Which crystal should we pick? The candidates are 14 crystals that contain silver. The goal is a Debye temperature of 278 K, within 10 K. We compute the Debye temperature of each candidate separately, with HSE06 in the unnamed plane-wave code.

The table below lists the volume per atom for each candidate. These values come from earlier calculations.

| candidate | structure | volume per atom (Å³) |
|---|---|---|
| Al4Co2AgRu | I4/mmm | 12.7 |
| Ca2GaAgSe4 | I-42m | 30.3 |
| AlAgS2 | P3m1 | 18.4 |
| La2CuAg | P4/mmm | 26.6 |
| Al2NiAg | Heusler | 13.9 |
| Ag2AsPN4 | I-4 | 11.8 |
| Ba2AgSbO6 | I4/m | 14.5 |
| Zr2Ti2CuAg | P4mm | 18.3 |
| Ga2CuAgSe4 | I-4 | 23.6 |
| Y3Zn2Ag | P4/mmm | 23.4 |
| AlAg | P-3m1 | 17.0 |
| CuAg | Pmmn | 15.1 |
| LaGa2Ag3O6 | C2/m | 14.0 |
| AgGaS2 | P3m1 | 19.0 |

For crystals that contain silver, past results show a trend. When the volume per atom is larger, the Debye temperature is mostly lower. We let this guide the search.

Candidate one is LaGa2Ag3O6, with a result of 332 K. Above the target, so the next candidate should have a larger volume per atom. AlAg, at 17.0 Å³, gives 268 K. This crystal meets the target, 278 K, and we stop after two runs.